For GaAlAs2 (Cm), the thickness of a film with (010) faces is sought at which the mean nearest-neighbour distance equals 2.4540 Å, with a tolerance of 0.0007 Å. The values are obtained from calculations with MACE-MPA-0 in MACE 0.3.16. Calculations can be performed only at the following settings: 4, 6, 8 and 10 Å.

The first run, at 4 Å, gives 2.4426 Å.

A result below the target at the outermost setting leaves only one direction open for the search. The calculation proceeds to 6 Å, which gives 2.4465 Å.

Since the previous change was in the right direction but too small, the setting is advanced to 8 Å, where the result is 2.4544 Å.

The target of 2.4540 Å is met at 8 Å, where the result is 2.4544 Å. In all, three runs were made.